There are 9 crystals that contain sulfur to choose from. We want one whose band gap is 0.656 eV, to within 0.100 eV. The band gap is calculated for each candidate in turn, with VASP at the PW91 level.

For all candidates, the mean atomic mass is known in advance:

| candidate | structure | mean atomic mass (u) |
|---|---|---|
| LiGaS2 | I-42d | 35.2 |
| CdHgS2 | P-4m2 | 94.3 |
| KYS2 | R-3m | 48.0 |
| ZrSiS4 | Cmmm | 41.3 |
| Sr2TiNbS6 | P4/mmm | 50.8 |
| SiTeS | I2_12_12_1 | 62.6 |
| GaAuSeS | I2_12_12_1 | 94.4 |
| Na2S | antifluorite | 26.0 |
| HfS2 | P4_2/nmc | 80.9 |

Earlier results for crystals that contain sulfur show a trend. Those with a higher mean atomic mass mostly have a smaller band gap. We use this to guide the choice.

1. The first candidate is CdHgS2. Its band gap comes out as 0.202 eV.
2. The result is below the target. The next candidate should have a lower mean atomic mass. We take SiTeS, whose mean atomic mass is 62.6 u, and get 1.134 eV.
3. A straight line through the last two points hits the target near a mean atomic mass of 78.9 u. The best remaining match is HfS2, at 80.9 u. Its result is 0.684 eV.

This crystal meets the target of 0.656 eV within the tolerance. We stop here, after three runs.